Which of the 12 crystals that contain calcium has a formation energy within 0.10 eV/atom of -1.91 eV/atom? I calculated the candidates in turn with LDA, using VASP. For each candidate, the mean nearest-neighbour distance from earlier calculations is as follows.

| candidate | structure | mean nearest-neighbour distance (Å) |
|---|---|---|
| Ca2ZrPbO6 | P4/mmm | 2.21 |
| SrCaTi2O6 | I-42m | 2.04 |
| SrCaPb2O6 | P4/mmm | 2.26 |
| Ca3Tl2Cd | P-3m1 | 3.21 |
| SrCaZrHfO6 | F-43m | 2.20 |
| Na2CaH2Cl2 | P4/mmm | 2.47 |
| Sr2CaRu3O9 | Cmmm | 2.07 |
| Ca2ZrTiS2O4 | I4mm | 2.10 |
| CaHf2SnO6 | Amm2 | 2.04 |
| CaMnSO2 | P4/mmm | 2.10 |
| RbCaHfNbO6 | F-43m | 2.15 |
| SrCaTe2 | R-3m | 3.16 |

As a guide, earlier results for crystals that contain calcium suggest that a larger mean nearest-neighbour distance usually goes with a higher formation energy, and candidates are chosen on that basis. The first candidate is Ca3Tl2Cd, with a calculated formation energy of -0.53 eV/atom. The value is too high. Moving to a smaller mean nearest-neighbour distance, the next candidate was SrCaPb2O6, with 2.26 Å, and it gave -1.88 eV/atom. With this result, the crystal sought has been found, after two runs.